The aim is to identify which of 11 crystals that contain arsenic has a band gap of 0.831 eV within 0.080 eV. Candidates are calculated one after another with HSE06 in VASP 6.6.1. The geometries are those obtained from an earlier relaxation with PBE.

The following table gives the known mean atomic mass of every candidate.

```
candidate	mean atomic mass (u)
K2SnAs2S6 (P-3)	49
MgCdGe2As4 (I-4)	73
Al2Ga2SbAs3 (R3m)	67
Al2In2AsP3 (Amm2)	56
In4SbAsP2 (P-42m)	90
MgGeAsP (I2_12_12_1)	51
In3AsP2 (C222)	80
BAs (zinc blende)	43
Ga6AsP5 (P3m1)	54
In4Sb3As (P-4m2)	112
Ga4Sb2AsP (Cm)	79
```

Earlier results for crystals that contain arsenic show that those with a higher mean atomic mass mostly have a smaller band gap. This is used to guide the choice of candidates. The first candidate is Al2In2AsP3, for which a band gap of 2.048 eV is obtained. The last result exceeds the target. A candidate with a higher mean atomic mass is therefore calculated: In4SbAsP2 (90 u), which yields 0.353 eV. A linear estimate from the last two results places the target near a mean atomic mass of 80 u. The closest remaining candidate is In3AsP2, at 80 u, which yields 0.880 eV. The search ends here, since this crystal reaches the target of 0.831 eV within the tolerance after three runs.